Which strain along [100] under uniaxial stress gives TiTeSe2 (Pm) the wanted volume per atom

At which strain along [100] under uniaxial stress does the volume per atom of TiTeSe2 (Pm) reach 23.247 Å³, within 0.030 Å³? We answer this with rev-vdW-DF2 calculations in VASP. The choice of settings is limited to 0, +1.2, +2.4 and +3.6 %.

The search begins at 0 %, with a result of 23.046 Å³.
The value so far is too low. Since stretching a crystal usually gives it more volume, the next run uses +2.4 %. It gives 23.443 Å³.
The linear estimate from the last two runs is about +1.2 %. We use the closest setting, +1.2 %, and get 23.249 Å³.
This falls within the tolerance. The search is complete after three runs.